This experiment searches 10 crystals of space group I-4 for a volume per atom of 29.1 Å³, allowing 0.9 Å³ either way. Each candidate is calculated separately with WC, using SIESTA.

For every candidate, the mean atomic mass is known in advance:

| candidate | mean atomic mass (u) |
|---|---|
| MgHgPb2As4 | 117.4 |
| Zr2SiGeO8 | 34.3 |
| MgCdSi2As4 | 61.6 |
| GaInHgTe4 | 127.9 |
| ZrHf2TiO8 | 52.0 |
| La8Sn5Pb | 136.6 |
| Ga2HgTe4 | 121.5 |
| MgCu2SnS4 | 49.8 |
| Cd2GePbAs4 | 100.5 |
| AlGaAg2S4 | 55.1 |

In earlier results for crystals of space group I-4, those with a higher mean atomic mass mostly also had a larger volume per atom. This trend is used to decide which candidate to try next. Candidate 1 is AlGaAg2S4, giving 21.0 Å³. The value is too low, so the search turns to a higher mean atomic mass: Cd2GePbAs4, at 100.5 u, gives 27.7 Å³. A straight line through the last two results puts the target at a mean atomic mass of about 110.0 u. Of the remaining candidates, MgHgPb2As4 comes nearest (117.4 u), and it gives 30.1 Å³. The search is concluded at this step. Given the rule that guided it and the values obtained, the mean atomic mass sought lies between 100.5 u and 117.4 u. Among the candidates that have not been tried, there is none in this range. For comparison, the closest result was that of MgHgPb2As4, at 30.1 Å³, after three runs in total.